For a set of 11 crystals of space group P3m1, the task is to find one with a minimum direct gap of 1.90 eV, within 0.06 eV. Candidates are calculated one by one with HSEsol in VASP 6.6.1. The crystal structures had been relaxed with r2SCAN before these calculations. Each candidate's mean atomic mass is known in advance and is given in the following table.

```
candidate    mean atomic mass (u)
Ga2AsP                         61
GaIn2N3                        57
Cd6Te2Se3S                    100
GaIn2As3                       87
Al5BN6                         19
HgCdTe2                       142
GaIn2P3                        65
LuZnCuAs2                      91
YSc3In4N8                      50
Zn6Te2Se3S                     76
AlGa3In2Sb6                   100
```

Among crystals of space group P3m1, a higher mean atomic mass has mostly come with a smaller minimum direct gap in earlier results. The search used this to decide which candidate to try.

For the first candidate, AlGa3In2Sb6, the result is 0.34 eV. This is too low, so a crystal with a lower mean atomic mass is next: Ga2AsP, whose mean atomic mass is 61 u. It gives 1.55 eV. A linear estimate from the last two results points to a mean atomic mass of about 50 u. The closest remaining candidate is YSc3In4N8, with 50 u, which gives 1.88 eV. This is within the tolerance, and the search ended after three runs with this crystal.